Adjusting thickness of a film with (110) faces to set the minimum direct gap of CdSe (zinc blende)

The aim is to find the thickness of a film with (110) faces at which the minimum direct gap of CdSe (zinc blende) equals 1.034 eV to within 0.020 eV. Calculations were performed with PBEsol in PySCF. The structures used in these calculations had previously been relaxed with PBE. Calculations are available only at 6.6, 8.8, 11 and 13.2 Å.

At 6.6 Å, the first calculation yields 1.447 eV. A value that is too high at the very end of the range leaves only the settings on one side to be tried, and the search accordingly moved to 11 Å, where the result was 1.147 eV. The previous change moved the value toward the target without reaching it. Continuing in the same direction, the run at 13.2 Å gives 1.042 eV. With this result inside the tolerance, the search is complete. It required three runs.